Picking out one of the crystals that contain tin by its formation energy

Here 12 crystals that contain tin are screened for a formation energy of -2.10 eV/atom, with a tolerance of 0.08 eV/atom, by calculating one candidate after the other with SevenNet-l3i5 in SevenNet. The mean atomic mass, known beforehand for all candidates, is given in the table below.

| candidate | mean atomic mass (u) |
|---|---|
| HfGe2SnO8 (I-4) | 47.54 |
| MgSnPb4S6 (P2/m) | 97.01 |
| TiSn2O6 (C222) | 42.36 |
| NaLaSn2O6 (P4/mmm) | 49.53 |
| Ge9Sn (Imm2) | 77.24 |
| Ba3Ru2SnO9 (Cmmm) | 58.46 |
| Ni3CuSn2 (P6/mmm) | 79.51 |
| In2PdSn (P3m1) | 113.69 |
| Al2SnO5 (P-1) | 31.58 |
| Mg3SnO (Pm-3m) | 41.52 |
| CuAu2Sn3 (R-3c) | 135.60 |
| Sn4SeS3 (C2/m) | 81.25 |

Among crystals that contain tin, earlier results indicate that a higher mean atomic mass usually goes with a higher formation energy. That trend is used to guide the search.

Starting with In2PdSn, the calculation gives -0.19 eV/atom. As the result lies above the target, the search continues with NaLaSn2O6, where the mean atomic mass is lower at 49.53 u, and obtains -2.08 eV/atom. This is the crystal we were looking for, so the search stops here.